We look for a crystal with a mean nearest-neighbour distance of 2.210 Å, give or take 0.030 Å, among 10 crystals that contain silicon. Each candidate is calculated in turn with LDA in SIESTA. The table below lists the mean atomic mass of each candidate, which is already known.

| candidate | mean atomic mass (u) |
|---|---|
| TiSiC2 (P3m1) | 25 |
| Si3GeO8 (C2/m) | 24 |
| Li2Be2SiS (P4mm) | 15 |
| Si9C (I-4m2) | 26 |
| Pt4SiGe (P4/mmm) | 147 |
| SiGe7 (R3) | 67 |
| NiPd2RuSi4 (Pm) | 61 |
| Pt2Ir2SiGe3 (Pm) | 128 |
| MgZnSi2O6 (R3) | 24 |
| Si8Ge2SnC (C2) | 42 |

Among crystals that contain silicon, a higher mean atomic mass mostly goes with a larger mean nearest-neighbour distance, according to earlier results. This guided which candidate to try next. The search begins with SiGe7. Its mean nearest-neighbour distance is 2.427 Å. The result is above the target. We therefore pick Si9C, whose mean atomic mass is lower at 26 u, and obtain 2.236 Å. Since this crystal meets the target, we stop here.